The goal is a transverse speed of sound of 4.27 km/s, within 0.10 km/s, among 13 crystals of two elements. Each candidate is calculated in turn, using HSE06 in the unnamed plane-wave code. For each candidate, the volume per atom from earlier calculations is as follows.

<table>
<tr><th>candidate</th><th>structure</th><th>volume per atom (Å³)</th></tr>
<tr><td>NiGe2</td><td>fluorite</td><td>15.3</td></tr>
<tr><td>Cu7Ge</td><td>Fm-3m</td><td>12.3</td></tr>
<tr><td>Ti3N2</td><td>R-3m</td><td>11.0</td></tr>
<tr><td>ZrSn2</td><td>Cmcm</td><td>22.8</td></tr>
<tr><td>In2Pd</td><td>antifluorite</td><td>21.9</td></tr>
<tr><td>TaN</td><td>WC type</td><td>10.7</td></tr>
<tr><td>VRu3</td><td>Cu3Au type</td><td>13.2</td></tr>
<tr><td>Cu3N</td><td>ReO3 type</td><td>13.9</td></tr>
<tr><td>TiCu2</td><td>P6/mmm</td><td>13.2</td></tr>
<tr><td>RuSn2</td><td>I4/mcm</td><td>19.3</td></tr>
<tr><td>La2Se3</td><td>P-3m1</td><td>30.2</td></tr>
<tr><td>AlAg</td><td>P-3m1</td><td>17.0</td></tr>
<tr><td>NiSi</td><td>Pnma</td><td>11.8</td></tr>
</table>

The choice is guided by earlier results for crystals of two elements: where the volume per atom is larger, the transverse speed of sound is mostly lower.

A first run on TiCu2 yields 2.88 km/s. The value lies below the target. Next is TaN, whose volume per atom of 10.7 Å³ is smaller, and it gives 4.27 km/s. Here the search ends, since this is the crystal that was looked for.